Aim: find which of 10 crystals that contain phosphorus reaches a density of 7.0 g/cm³, give or take 0.1 g/cm³. Method PBE, program VASP 6.6.1, one crystal at a time. The candidates with their known mean atomic mass:

```
candidate         mean atomic mass (u)
GaP (wurtzite)                   50.35
In4P3N (P-43m)                   70.78
B3PN2 (I-4m2)                    15.24
BaPd2SbP (P4mm)                 100.58
Pb2AsPS6 (C2/m)                  71.27
AlIn2Sb2P (P3m1)                 88.52
Mo2SiP (P-6m2)                   62.74
K2Mn2AsP (P4mm)                  48.99
Ga4As3P (Amm2)                   66.83
NiP2 (Pnnm)                      40.21
```

My choice follows earlier results for crystals that contain phosphorus, in which a higher mean atomic mass mostly came with a higher density.

First candidate: GaP. Its density comes out as 4.0 g/cm³.

The result is too low. Next is BaPd2SbP, with a mean atomic mass of 100.58 u, which is higher. It gives 7.0 g/cm³.

It matches 7.0 g/cm³ within the tolerance, so this is the crystal I wanted.